The task is to find the biaxial strain in the (001) plane at which the density of Zn2TeS (P-4m2) reaches 4.995 g/cm³, within 0.010 g/cm³. We answer this with Stillinger-Weber calculations in LAMMPS. The available settings are -1.5, 0, +1.5 and +3 %. Nothing in between can be computed.

Our starting point is +1.5 %, with a result of 4.923 g/cm³. The result so far is too low. Since stretching a crystal usually lowers its density, the next run uses −1.5 %, which gives 5.026 g/cm³. A linear estimate from the last two runs points to about −0.6 %. We take 0 %, the closest available setting, and get 4.976 g/cm³. Between −1.5 % and 0 % there is no further setting to try, and neither of them lands within the tolerance of the target. Of the two, 0 % comes closest with 4.976 g/cm³. If we draw a straight line between the results, 4.995 g/cm³ is reached at about −0.6 %.